Using Quantum ESPRESSO 7.5 with PBEsol, we search for the biaxial strain in the (0001) plane at which the volume per atom of SiO2 (P6_322) comes to 16.2 Å³ within 0.1 Å³. Runs can be carried out at -1.2, 0, +1.2 and +2.4 % but not in between or beyond these settings.

A first calculation at 0 % yields 15.9 Å³. It is well established that stretching a crystal usually gives it more volume. With the current value too low, the sensible next choice is +2.4 %, and it yields 16.6 Å³. A linear estimate through the two most recent results points to about +1.0 %. At +1.2 %, the nearest setting available, we get 16.2 Å³. With the result inside the tolerance around the target of 16.2 Å³, the search is complete.